# Which of the crystals that contain hafnium has the required band gap?

Which of 10 crystals that contain hafnium has a band gap of 2.25 eV, to within 0.10 eV? The band gap is calculated with PBE in CP2K, one candidate at a time. Before these calculations were made, each structure was relaxed using PBEsol.

The table lists the candidates together with their mean atomic masses, which are already known.

| candidate | structure | mean atomic mass (u) |
|---|---|---|
| HfTiO4 | P-42_1m | 48.4 |
| HfSi3O8 | P3m1 | 32.6 |
| Hf2TaC3 | C2/m | 95.7 |
| HfSi3Pb2N8 | C2 | 56.4 |
| HfW5CN5 | P3m1 | 98.3 |
| SrMgZrHfO6 | Pmm2 | 47.8 |
| Hf3VN4 | R-3m | 80.3 |
| HfZn2GeO6 | R3 | 47.8 |
| HfGe2SnO6 | P4/mmm | 53.8 |
| Hf3Ta5C5 | Cm | 115.4 |

In earlier results for crystals that contain hafnium, those with a higher mean atomic mass have mostly had a smaller band gap, so we choose candidates with this in mind.

Take Hf3VN4 first. Its calculated band gap is 0.00 eV.

The target has not been reached, and so the next choice is SrMgZrHfO6, with a lower mean atomic mass (47.8 u). This gives 2.95 eV.

Drawing a straight line through the two most recent results, we expect the target near a mean atomic mass of 55.5 u. The closest remaining candidate is HfSi3Pb2N8, at 56.4 u, which yields 0.24 eV.

The straight line through the last pair of results reaches the target at a mean atomic mass of about 50.0 u. We therefore take HfTiO4, whose mean atomic mass is 48.4 u, and find 2.29 eV.

That matches the target of 2.25 eV, so this crystal is the one sought.